# Screening crystals of space group P3m1 for a chosen basal-plane lattice thermal conductivity at 300 K

We are looking among 12 crystals of space group P3m1 for one with a basal-plane lattice thermal conductivity at 300 K of 95 W/(m K), give or take 1 W/(m K). Each candidate is calculated separately with PBEsol in the unnamed code. Here is the mean atomic mass of every candidate, which we know beforehand.

| candidate | mean atomic mass (u) |
|---|---|
| Pb3TeSeS | 143.37 |
| AlIn2SbP2 | 73.39 |
| AlGa5As2P4 | 54.11 |
| ZnCd2Se3 | 87.85 |
| Hg6Te3Se2S | 148.03 |
| Zn2CdO3 | 48.53 |
| Cd3TeS2 | 88.16 |
| In6SbAs4P | 95.11 |
| Ga3AlAs4 | 66.98 |
| In2AsP | 83.88 |
| Zn2Cd2TeS3 | 72.42 |
| Ga7InN8 | 44.68 |

Among crystals of space group P3m1, a higher mean atomic mass has mostly gone with a lower basal-plane lattice thermal conductivity at 300 K in earlier results. That guides which candidate we try. Starting with Cd3TeS2, we get 4 W/(m K). Too low. We move to a lower mean atomic mass and take Ga7InN8, with 44.68 u, which gives 95 W/(m K). Ga7InN8 gives 95 W/(m K), close enough to 95 W/(m K), and we stop after two runs.